We seek the strain along [111] under uniaxial stress that brings the density of EuO (rock salt) to 8.588 g/cm³. The tolerance is 0.004 g/cm³. Calculations use PBE in VASP 6.6.1. Calculations are available only at -1, -0.5, 0, +0.5 and +1 %.

The search begins at −1 %, with a result of 8.671 g/cm³. The current result is too high. It is known that stretching a crystal usually lowers its density. The search therefore moves to −0.5 %, which gives 8.651 g/cm³. A straight line through the last two points meets the target near +1.08 %. We take +1 %, the nearest setting, which gives 8.586 g/cm³. The target is reached within the tolerance. In total, three runs were made.

The following table gives every run in sequence.

```
strain (%)  density (g/cm³)
−1                    8.671
−0.5                  8.651
1                     8.586
```